This search finds the pressure for which the mean nearest-neighbour distance of TiSi2 (Fddd) equals 2.4896 Å within 0.0020 Å. Calculations: PBEsol, ABINIT 10.8.3. Calculations exist for 0, 4, 8 and 12 GPa and for no other settings.

Starting at 0 GPa yields 2.5231 Å. Because pressure usually brings the atoms closer together, a result that is too high calls for a move toward 8 GPa. That run gives 2.4888 Å. The value is close enough. The search ends after two runs.